Which of 15 crystals of space group P6_3/mmc reaches a density of 1.8 g/cm³, within 0.2 g/cm³? Candidates are calculated one after another with LDA in VASP. Mean atomic mass is already known for each candidate:

| candidate | mean atomic mass (u) |
|---|---|
| LiH | 4 |
| Ti2GeC | 45 |
| LiBi | 108 |
| Mg | 24 |
| Te | 128 |
| SrPtAs | 119 |
| CaGa2 | 60 |
| Ti2CS | 35 |
| CuI | 95 |
| AsTe | 101 |
| GaSn3 | 106 |
| TaS2 | 82 |
| Ti3Be | 38 |
| KF | 29 |
| Ga | 70 |

Earlier results for crystals of space group P6_3/mmc show that those with a higher mean atomic mass mostly have a higher density. This guides the choice of the next candidate.

CaGa2 is calculated first and gives 5.1 g/cm³. The result is above target. Next is LiH, with a lower mean atomic mass of 4 u, giving 0.8 g/cm³. Estimating linearly, the target corresponds to a mean atomic mass of about 17 u. Mg, at 24 u, is run next and gives 1.9 g/cm³. The result lies within the tolerance, so the search stops at this crystal.